### Films that contain tellurium: looking for a suitable ionisation energy

To find a crystal with an ionisation energy of 5.306 eV (within 0.050 eV) among 13 films that contain tellurium, I ran HSE06 calculations in VASP, one candidate after another. The crystal structures themselves come from an earlier relaxation with PBEsol. The candidates' band gaps, from calculations done earlier, are set out in this table:

<table>
<tr><th>candidate</th><th>crystal structure</th><th>film</th><th>band gap (eV)</th></tr>
<tr><td>CdPbTe2(11-20)</td><td>R-3m</td><td>8.8 Å</td><td>1.1</td></tr>
<tr><td>CdTe(110)</td><td>zinc blende</td><td>13.9 Å</td><td>2.1</td></tr>
<tr><td>Ge2BiSbTe5(010)</td><td>Cm</td><td>12.1 Å</td><td>1.0</td></tr>
<tr><td>PbTe(001)</td><td>–</td><td>10 Å, Pb at the surface</td><td>1.2</td></tr>
<tr><td>Ge3Te2S(010)</td><td>Cm</td><td>6.1 Å</td><td>0.8</td></tr>
<tr><td>GeSn2Te2S(11-20)</td><td>P3m1</td><td>8.4 Å</td><td>1.0</td></tr>
<tr><td>MgTe(11-20)</td><td>wurtzite</td><td>11.4 Å</td><td>3.5</td></tr>
<tr><td>KNaLi2Te2(110)</td><td>Pmma</td><td>4.6 Å</td><td>2.8</td></tr>
<tr><td>Ge3TeSeS(010)</td><td>Cm</td><td>7.9 Å</td><td>1.2</td></tr>
<tr><td>BeTe(110)</td><td>zinc blende</td><td>7.9 Å</td><td>2.5</td></tr>
<tr><td>Pb3TeSeS(100)</td><td>I4mm</td><td>4.4 Å</td><td>1.9</td></tr>
<tr><td>Pb4TeSe2S(110)</td><td>P4mm</td><td>9.2 Å</td><td>1.0</td></tr>
<tr><td>Al2TeC(11-20)</td><td>R3m</td><td>7.3 Å</td><td>1.5</td></tr>
</table>

I chose candidates with one trend in mind: in earlier results for films that contain tellurium, those with a larger band gap tend to have a higher ionisation energy.

1. First up was PbTe(001), at 4.745 eV.
2. With the result too low, I turned to CdTe(110), which has a larger band gap (2.1 eV), and obtained 5.723 eV.
3. Since the result is above the target, I picked Al2TeC(11-20), whose band gap is smaller, at 1.5 eV. It came out at 5.109 eV.
4. Drawing a straight line through the two latest results gives about 1.7 eV for the band gap. Pb3TeSeS(100), at 1.9 eV, is the nearest of the remaining crystals, and its result was 5.188 eV.

I've come to the end of the search without finding a match. Going by the results so far and the rule we've been searching by, the crystal we want should have a band gap between 1.9 eV and 2.1 eV, but none of the candidates I haven't yet tried falls in that range. Over four runs in all, the nearest I got was Pb3TeSeS(100), at 5.188 eV.